The question is which share of Ga replaced by Al brings the lattice parameter b of Ga3Tl3TeSe5 (Cm) to 3.995 Å, within 0.002 Å. Each run uses PBE+D3(BJ) in the unnamed code. Only the settings 0, 33.3, 66.7 and 100 % are available for runs.

At 100 %, the result is 3.965 Å.
The first run sat at the edge of the settings and fell short. Only one side is left to try. 33.3 % comes next and yields 3.981 Å.
Right direction, too short a step. The next run, at 0 %, gives 3.995 Å.
That meets the target of 3.995 Å within tolerance. The search stops here, after three runs.